# Finding the isotropic strain that gives InP (zinc blende) a target shortest interatomic distance

Target: a shortest interatomic distance of 2.599 Å ± 0.004 Å for InP (zinc blende). The setting varied is isotropic strain, and each run is an r2SCAN calculation in the unnamed code. The available settings are limited to 0, +0.5, +1, +1.5, +2, +2.5 and +3 %.

Starting at 0 %, the value obtained is 2.558 Å. It is known that stretching the lattice lengthens the bonds. As the value at this point was too low, +1 % was chosen next and returned 2.583 Å. Drawing a straight line through the last two results puts the target near +1.64 %. At +1.5 %, the nearest setting available, the value is 2.596 Å. As this is close enough to the target of 2.599 Å, no further runs were needed.